# Locating the biaxial strain in the (0001) plane at which Cs2TiGe3O9 (P6_3/m) attains a given effective hole mass

For Cs2TiGe3O9 (P6_3/m), the question is which biaxial strain in the (0001) plane brings the effective hole mass to 4.25 mₑ, within 0.04 mₑ. This is answered by calculations with PBE in VASP. Runs are limited to -1.5, -0.75, 0 and +0.75 %, and no intermediate settings are available.

Starting at 0 %, we obtain 3.62 mₑ. Because this is below the target and one run cannot show the trend, a second run at -0.75 % is needed. It yields 3.86 mₑ. A linear estimate from the last two results places the target near -1.97 %. We therefore run at -1.5 %, the closest available setting, and obtain 4.24 mₑ. The target value is thus reached within the tolerance, and the search ends at this point.